Screening crystals of space group P-3m1 for a target density

Which of these 11 crystals of space group P-3m1 has a density of 2.763 g/cm³, within 0.200 g/cm³? I calculated the density one candidate at a time with PBE in VASP.

Each candidate's mean atomic mass is already available. The list:

| candidate | mean atomic mass (u) |
|---|---|
| Ca2H3 | 17 |
| NbMoTe4 | 117 |
| Mg2Si3N | 24 |
| In3C2 | 74 |
| SnPb5S6 | 112 |
| Sb3O2 | 79 |
| Cu5Mo | 69 |
| Si4Se | 38 |
| SiBi2Te5 | 136 |
| Al3P2 | 29 |
| Sc3I2 | 78 |

For crystals of space group P-3m1, previous results show the density is mostly higher where the mean atomic mass is higher. We use this to pick the next candidate.

1. The first run is for SiBi2Te5: 7.023 g/cm³.
2. Too high. Going to a lower mean atomic mass, I picked In3C2 (74 u), which gives 6.491 g/cm³.
3. That's too high, so next is a crystal with a lower mean atomic mass: Ca2H3, at 17 u. It gives 1.903 g/cm³.
4. The last two results, joined by a straight line, point to a mean atomic mass of about 28 u. Among the candidates left, Al3P2 is nearest, with 29 u, and gives 2.715 g/cm³.

This result fits, so this crystal is the answer and the search ends.